**On the share of Nb replaced by Ta required for a given formation energy of Nb2O5 (C2/c)**

This section seeks the share of Nb replaced by Ta that brings the formation energy of Nb2O5 (C2/c) to -2.885 eV/atom within 0.009 eV/atom, using a series of PBEsol calculations in the unnamed code. The set of settings at which calculations were possible is limited to 0, 25, 50, 75 and 100 %.

Calculated at 75 %, the value is -2.840 eV/atom.
The result exceeds the target, but one run alone does not show which way to move. A second run at 50 % gives -2.795 eV/atom.
On a linear estimate from the last two points, the target should be reached at roughly 100 %. At 100 %, the nearest setting available, the calculation gives -2.886 eV/atom.
The result is therefore within the tolerance, and the search concludes.